The question is at which pressure the density of LaScAl2O6 (Imm2) reaches 5.449 g/cm³, within 0.006 g/cm³. I answered it with PBEsol calculations in SIESTA. The calculations can only be done at 0, 1.5, 3 and 4.5 GPa. Any answer has to come from that set.

I started at 0 GPa and got 5.412 g/cm³.

The value so far is too low. Since pressure raises the density, the next setting to try is 3 GPa, which gave 5.491 g/cm³.

From the last two runs, a linear estimate gives about 1.4 GPa. The next run is at 1.5 GPa, the closest setting available, and it gives 5.452 g/cm³.

That sits within the tolerance of the target, so no further runs are needed. Total: three runs.